Setting the minimum direct gap of Be4I5Br3 (P1) by variation of biaxial strain in the (001) plane

The aim is to find the biaxial strain in the (001) plane that brings the minimum direct gap of Be4I5Br3 (P1) to 5.38 eV, within a tolerance of 0.01 eV. The calculations are carried out with HSE06@PBE in GPAW. The crystal structures were relaxed beforehand with r2SCAN+D3(BJ). No settings other than -1.5, -1, -0.5 and 0 % could be computed in this series.

The first run, at 0 %, gave 5.41 eV. Because the first run was made at the extreme setting and its result was too high, the search can proceed in one direction only. The run at -1 % followed and gave 5.34 eV. The last two results, joined by a straight line, indicate roughly -0.43 %. At -0.5 %, the closest setting, the result was 5.38 eV. The result agrees with the target of 5.38 eV within the tolerance, so no further runs are needed. The search took three runs.